For Sn4Se3S5 (Cm), the pressure is sought at which a band gap of 0.494 eV is obtained, with a tolerance of 0.020 eV. All runs were carried out with PBE+D3(BJ) in the unnamed plane-wave code. Runs are possible at 0, 1, 2 and 4 GPa only, and no other settings were considered.

Starting at 2 GPa, the calculation yields 0.457 eV.

This value is too low. Since a single run does not show in which direction the setting must be changed, a second calculation is performed at 4 GPa, which gives 0.307 eV.

Since the previous step was in the wrong direction, a run on the other side is made at 1 GPa, yielding 0.561 eV.

Between the neighbouring settings 1 GPa and 2 GPa, the calculated values enclose the target of 0.494 eV, yet neither is close enough to it. Of the two, 2 GPa is closer, giving 0.457 eV. The target is estimated by linear interpolation to be reached near 1.6 GPa.